**How to pick, from crystals of space group C2/m, a crystal with a given longitudinal speed of sound**

Suppose we need a crystal with a longitudinal speed of sound of 3.0 km/s, within 0.2 km/s, and we have 17 crystals of space group C2/m to choose from. The longitudinal speed of sound is calculated with MACE-MPA-0 in MACE 0.3.16, one candidate at a time. Earlier calculations have already provided the volume per atom for every candidate, as shown in the table below.

| candidate | volume per atom (Å³) |
|---|---|
| Ba2RuSnO6 | 14.57 |
| V2NiS4 | 14.83 |
| Ta2Cr2CN3 | 9.46 |
| HgPd2Pt | 16.70 |
| NbVNi6 | 11.99 |
| Zr5VN6 | 11.80 |
| HfCdCu2O4 | 14.78 |
| IrRu3O8 | 11.00 |
| Ta6WC7 | 11.08 |
| InAg7O4 | 19.02 |
| CoCu2 | 11.70 |
| TaNbSe5 | 28.28 |
| Ge3Sn2Te5 | 29.21 |
| Ba2LaNbO6 | 16.67 |
| ThHf2O6 | 14.92 |
| ScGaIn4N6 | 12.26 |
| Zr2TiSiO8 | 11.23 |

Earlier results for crystals of space group C2/m show that those with a larger volume per atom mostly have a lower longitudinal speed of sound, and we can use this to guide our choice. Our first choice is Ba2LaNbO6. Its longitudinal speed of sound turns out to be 5.4 km/s. The result is too high. Following our rule, we turn to TaNbSe5, which has a larger volume per atom of 28.28 Å³, and obtain 3.0 km/s. This crystal therefore meets the target of 3.0 km/s within the tolerance, and the search stops after two runs.